### Screening crystals of space group I4_1/amd for a wanted minimum direct gap

Goal: among 14 crystals of space group I4_1/amd, find one with a minimum direct gap of 1.2 eV (tolerance 0.2 eV). Each candidate is calculated separately in VASP at the HSE06 level. Before these calculations, all structures had been relaxed using PBEsol.

Already available for all candidates is the mean atomic mass:

| candidate | mean atomic mass (u) |
|---|---|
| HfO2 | 70.2 |
| ScSbO4 | 38.5 |
| SiO2 | 20.0 |
| ScNO4 | 20.5 |
| CaHfN2 | 61.6 |
| CeO2 | 57.4 |
| ScAsO4 | 30.6 |
| CuCl | 49.5 |
| SiGe2 | 57.8 |
| ScPO4 | 23.3 |
| SiGeO4 | 27.5 |
| ZnCr2O4 | 33.3 |
| YVO4 | 34.0 |
| SnSiO4 | 35.1 |

For crystals of space group I4_1/amd, earlier results link a higher mean atomic mass with a smaller minimum direct gap in most cases. Candidates are picked with this in mind.

For ZnCr2O4, taken first, the minimum direct gap is 4.3 eV.

Since the value is too high, a crystal with a higher mean atomic mass is chosen next. This is SiGe2, with 57.8 u, and it gives 1.1 eV.

Match found. The search ends with this crystal.